We search for the shear strain between [100] and [001] that brings the mean nearest-neighbour distance of Mn3Fe5 (Cmm2) to 2.3551 Å. The tolerance is 0.0030 Å. All runs use PBEsol in Quantum ESPRESSO. Runs are possible only at 0, +2.25, +4.5 and +6.75 %.

We start at +6.75 %. The result is 2.3293 Å. The first run sat at the edge of the available settings. Its value came out too low. All remaining candidates lie on one side, and +2.25 % is next. It yields 2.3787 Å.

Drawing a straight line through the last two results gives about +4.4 %. The nearest setting we can use is +4.5 %. There the value is 2.3545 Å. The result lies within the tolerance. No further runs are needed.